Tuning the band gap of LiYO2 (P2_1/c) by biaxial strain in the (001) plane

At which biaxial strain in the (001) plane does the band gap of LiYO2 (P2_1/c) come to 4.306 eV, within 0.010 eV? I settle this with PBE calculations in VASP 6.6.1. I can run the calculations only at the following settings: -2.4, -1.2, 0, +1.2 and +2.4 %.

At 0 %, the first calculation yields 4.200 eV. With the value below the target and only one run done, I probe at +2.4 %. The result is 4.072 eV. From a straight line through the last two results, I expect the target near −2.0 %. At −2.4 %, the nearest setting I can use, the result is 4.311 eV. With this the target is met, and I close the search after three runs.